Which of 9 crystals of space group P-6 has a maximum zone-centre phonon frequency without LO shift of 730.18 cm⁻¹, within 20.00 cm⁻¹? The maximum zone-centre phonon frequency without LO shift is calculated for one candidate at a time with PET-MAD-S 1.6 in UPET 0.3.1. From earlier calculations, the candidates have the following bulk moduli.

```
candidate   bulk modulus (GPa)
La2Br3F3                    58
HfWN2                      283
Ta5VN6                     271
TaVC2                      242
Ca3Ag3AsP2                  67
SrTiZn6Ge3                  78
Ca3Ag3BiP2                  59
La2Br3Cl3                   33
Ca3Ag3SbP2                  62
```

Earlier results for crystals of space group P-6 show that those with a higher bulk modulus mostly have a higher maximum zone-centre phonon frequency without LO shift, which guides the choice of candidates. Calculation begins with La2Br3Cl3, whose maximum zone-centre phonon frequency without LO shift is 234.97 cm⁻¹. Since the value is too low, Ta5VN6 follows, with its higher bulk modulus of 271 GPa. The result is 741.52 cm⁻¹. This crystal is therefore the one sought, and the search ends.